One candidate at a time, PBEsol calculations in the unnamed code are used to find which of 14 crystals that contain lead reaches a maximum zone-centre phonon frequency without LO shift of 774.16 cm⁻¹, to within 20.00 cm⁻¹. Already available for all candidates is the mean atomic mass:

| candidate | structure | mean atomic mass (u) |
|---|---|---|
| SnPb3S4 | C2/m | 108.57 |
| SnPb3 | C2/m | 185.08 |
| TaPbSe2 | P-6m2 | 136.52 |
| ZnPb2H6 | I4/mmm | 53.98 |
| SnPbO3 | cubic perovskite | 74.78 |
| Tl2PbO3 | Cmcm | 110.66 |
| BaSrHfPbO6 | P4_2/mmc | 70.66 |
| Pb3O4 | Pbam | 97.94 |
| GePbC2 | P3m1 | 75.96 |
| TaPb2BiO6 | P4/mmm | 90.03 |
| Ba2SnPbO6 | I4/m | 69.66 |
| LaTaPb2O6 | I4/m | 83.03 |
| VPb2O4 | I4/mmm | 75.62 |
| CdWPb2O6 | Imm2 | 80.66 |

In earlier results for crystals that contain lead, the maximum zone-centre phonon frequency without LO shift is mostly lower where the mean atomic mass is higher. This was taken as a guide for the search among crystals that contain lead.

Starting with SnPb3, a maximum zone-centre phonon frequency without LO shift of 95.03 cm⁻¹ is obtained.

The value falls short of the target. A lower mean atomic mass is chosen, that of SnPb3S4 (108.57 u), giving 231.65 cm⁻¹.

To raise the value, ZnPb2H6 is calculated (mean atomic mass 53.98 u, lower): 1309.02 cm⁻¹.

A straight line through the last two results puts the target at a mean atomic mass of about 81.08 u. Of those left, CdWPb2O6 comes nearest (80.66 u) and gives 828.19 cm⁻¹.

The target corresponds, by a straight line through the two latest results, to a mean atomic mass of about 83.66 u. LaTaPb2O6 is closest at 83.03 u. It gives 778.17 cm⁻¹.

This result meets the target of 774.16 cm⁻¹, so the crystal sought has been found, after five runs.